## How I found the pressure for a chosen lattice parameter a in Sr2NbBiO6 (I4/m)

To find the pressure that brings the lattice parameter a of Sr2NbBiO6 (I4/m) to 5.861 Å (within 0.007 Å), I ran a series of MACE-MPA-0 calculations in MACE. For this I'm restricted to runs at 0, 2.5, 5 and 7.5 GPa.

At 0 GPa the first calculation gives 5.952 Å.

So far the value is too high. We know that pressure usually shortens the lattice parameters, so the next setting I tried was 2.5 GPa. It gave 5.904 Å.

The straight line through the last two results hits the target around 4.7 GPa. The closest setting is 5 GPa, and that gives 5.858 Å.

Since this is within the tolerance, I ended the search here.